Finding a crystal with a given elastic constant C11 among crystals of four elements

Here is the question. Which of these 10 crystals of four elements has an elastic constant C11 of 297.6 GPa, within 10.0 GPa? We calculate the elastic constant C11 one candidate at a time, with SevenNet-l3i5+D3(BJ) in SevenNet.

We start from what earlier calculations give us. That is the volume per atom of every candidate, listed below.

| candidate | volume per atom (Å³) |
|---|---|
| RbNaHI (P4mm) | 33.18 |
| Ba2SrNb2O8 (R-3m) | 17.20 |
| ZnHgTeSe (R3m) | 28.70 |
| YSc2AlO6 (R32) | 11.94 |
| AlIn3Sb2P2 (R3m) | 28.41 |
| BaMgTeSe (R3m) | 29.72 |
| ScAlB2N4 (P-42m) | 8.81 |
| GaCu2BSe4 (I-4) | 19.08 |
| Sr2ScNbO6 (P4/mmm) | 13.53 |
| Be2InN2Cl (P-6m2) | 10.87 |

For crystals of four elements, a larger volume per atom mostly goes with a lower elastic constant C11. That is what earlier results show. So it guides which candidate we pick.

The search begins with GaCu2BSe4. Its elastic constant C11 is 91.8 GPa.

The value is below the target. Next comes a crystal with a smaller volume per atom: ScAlB2N4, at 8.81 Å³. Its result is 301.1 GPa.

That result falls inside the tolerance. The search ends here with this crystal, after two runs.